# Finding the strain along [001] under uniaxial stress for a set band gap in V4Ag2O11 (C2/m)

This entry finds the strain along [001] under uniaxial stress at which the band gap of V4Ag2O11 (C2/m) reaches 0.67 eV, within 0.01 eV. Calculations with PBE in VASP supply each value. Only the settings -1.5, 0, +1.5 and +3 % are available for this search.

A first run at +3 % returns 0.76 eV.

The first result, from a setting at the end of the range, lies above the target. The remaining settings all lie on one side, and the search picks 0 % from them. This run returns 0.67 eV. This meets the target of 0.67 eV within the tolerance, so no further run follows.